We sought, among 12 crystals of space group P2_1, one with a density of states near the Fermi level of 0.788 states/eV per atom, within 0.020 states/eV per atom. The density of states near the Fermi level was calculated for one candidate at a time, using PBEsol in the unnamed plane-wave code.

The mean atomic mass of each candidate is already known and listed below.

| candidate | mean atomic mass (u) |
|---|---|
| MnGaFeAs | 63.9 |
| PdIrGe2 | 111.0 |
| Mn2SiGe | 52.6 |
| CoIrSiGe | 88.0 |
| CoRuSiGe | 65.2 |
| FeMoSi2 | 52.0 |
| NbMnGe2 | 73.3 |
| CrCoSi2 | 41.8 |
| Ni2SiGe | 54.5 |
| CoRuSi2 | 54.0 |
| Re2SiGe | 118.3 |
| PdPtGe2 | 111.7 |

Earlier results for crystals of space group P2_1 show that those with a higher mean atomic mass mostly have a lower density of states near the Fermi level, and this trend guided the choice of candidates.

Starting with PdPtGe2, we obtain a density of states near the Fermi level of 0.295 states/eV per atom.

Being too low, the value calls for a lower mean atomic mass. For FeMoSi2, with 52.0 u, the result is 0.778 states/eV per atom.

This value for FeMoSi2, 0.778 states/eV per atom, meets the target, completing the search.